The aim is to find the uniaxial strain along x at which C (diamond) has a volume per atom of 5.78 Å³, to within 0.01 Å³. Calculations use PBE in the unnamed code. Only the settings 0, +0.79, +1.5 and +3.77 % can be computed, and the search is restricted to them.

The first run, at 0 %, gives 5.70 Å³. Setting +0.79 % is tried next and gives 5.74 Å³. The choice follows from the last result being too low, since stretching a crystal usually gives it more volume.

From the last two runs, a linear estimate gives +1.58 %. At +1.5 %, the closest available setting, the result is 5.78 Å³. This is within the tolerance, so the search stops here.